We search among 14 point defects in crystals that contain silicon for one whose maximum gap near the Fermi level equals 5.176 eV to within 0.200 eV. Each candidate is calculated in turn, using r2SCAN in VASP.

Each candidate's change in volume per atom is available from earlier calculations, and the table that follows sets these values side by side.

\begin{tabular}{lrrr}
\hline
candidate & crystal structure & defect & change in volume (\%) \\
\hline
TiSi3O8 & P2/m & 12.5\% N & 1.841 \\
SiGeN2O & Cm & Al-doped, cell of 35 atoms & 1.897 \\
Si2GeN4 & Pm & 12.5\% C & 2.515 \\
Mg2Si & antifluorite & P-doped, cell of 24 atoms & -1.000 \\
SiO2 & P3\_221 & Ga-doped, cell of 27 atoms & 3.401 \\
Si7Sn & P-43m & Ga-doped, cell of 32 atoms & 0.405 \\
SiGe3 & Cm & Al-doped, cell of 24 atoms & 0.667 \\
TiSiO4 & F-43m & Nb-doped, cell of 24 atoms & 2.421 \\
Si3As4 & P-43m & P-doped, cell of 28 atoms & -0.864 \\
ZrSiC2 & P6\_3mc & 6.25\% N & -0.506 \\
CdSiP2 & I-42d & 25\% Ga & -2.285 \\
Si5SnC6 & R3 & 5\% Sb & 2.121 \\
SrGaSiH & P3m1 & Sn-doped, cell of 36 atoms & 1.584 \\
ZnBeSi2As4 & I-4 & In-doped, cell of 32 atoms & 1.466 \\
\hline
\end{tabular}

For point defects in crystals that contain silicon, earlier results suggest that the change in volume per atom and the maximum gap near the Fermi level tend to rise together: a larger change in volume per atom mostly comes with a larger maximum gap near the Fermi level. This guides the choice of candidates.

1. Our first calculation is for P-doped Si3As4, and it returns a maximum gap near the Fermi level of 0.643 eV.
2. That result is too low, so a crystal with a larger change in volume per atom comes next: Ga-doped SiO2, whose change in volume per atom is 3.401 %. It gives 5.912 eV.
3. A straight line through the last two results puts the target at a change in volume per atom of about 2.805 %. Of the candidates left, Si2GeN4 with 12.5% C comes nearest, at 2.515 %, and it gives 2.114 eV.

The results gathered so far, read alongside the rule that steered the search, point to a change in volume per atom somewhere between 2.515 % and 3.401 % for the crystal we are looking for. None of the remaining candidates lies in that range, so the search stops here. Of all the crystals computed, Ga-doped SiO2 came nearest, at 5.912 eV.